The volume per atom of Ta3Nb3Ge2 (R32) is to be brought to 16.766 Å³, within 0.008 Å³, by choosing the strain along [0001] under uniaxial stress. Calculations use PET-OMAD-S in UPET. Only the settings -1.5, -0.75, 0, +0.75 and +1.5 % are available for calculation.

The first run, at 0 %, gives 16.691 Å³. The search has so far given a value that is too low. We used the fact that stretching a crystal usually gives it more volume to choose the next setting. That setting is +1.5 %. The result is 16.771 Å³. This result matches the target of 16.766 Å³ within the tolerance. The search ends here, after two runs. Interpolation between the runs puts exactly 16.766 Å³ at about +1.406 %.